Goal: a minimum direct gap of 1.5 eV, within 0.3 eV. Candidates: 11 crystals that contain oxygen. Method: evGW@r2SCAN in VASP, one candidate per run. Relaxation of the structures was done earlier, with HSE06.

The table below gives the known mean atomic mass of each candidate.

| candidate | mean atomic mass (u) |
|---|---|
| Sr3CdO4 (Pm-3m) | 54.91 |
| TiSnO4 (I-4m2) | 38.43 |
| Ba3ZnP2O (P4/mmm) | 79.33 |
| ScAgO2 (R-3m) | 46.21 |
| SrCu2O2 (I4_1/amd) | 49.34 |
| ScTiO3 (Pmn2_1) | 28.16 |
| Al2O3 (R-3c) | 20.39 |
| SiO2 (I-42d) | 20.03 |
| Li3NbO4 (I-43m) | 22.22 |
| Y2ScAlO6 (C2/m) | 34.57 |
| BaSr3O4 (Pm-3m) | 58.02 |

We choose by mean atomic mass. For crystals that contain oxygen, a higher mean atomic mass has mostly gone with a smaller minimum direct gap.

1. Start with Al2O3. The result is 10.1 eV.
2. The value is too high. A higher mean atomic mass should help, so we try BaSr3O4 (58.02 u). It gives 4.8 eV.
3. This is too high, so we need a higher mean atomic mass. Ba3ZnP2O has 79.33 u. Its result is 1.7 eV.

This crystal fits. The search stops here.